Finding the biaxial strain in the (100) plane that gives Si6Ge7Sn (C2) a wanted strain normal to the plane

For Si6Ge7Sn (C2), we look for the biaxial strain in the (100) plane that brings the strain normal to the plane to -0.300 %, within 0.070 %. Each setting is calculated with PBEsol, using the unnamed code. Possible runs are restricted to the settings -1, -0.5, +0.5 and +1 %.

We start at -0.5 % and obtain 0.350 %.

Current value: too high. Because a crystal that is stretched in a plane usually gets thinner across it, the search moves toward +0.5 %. Result: -0.348 %.

With -0.348 % at +0.5 %, the target is met. In total two runs were made.

An interpolation of the runs gives about +0.431 % for exactly -0.300 %.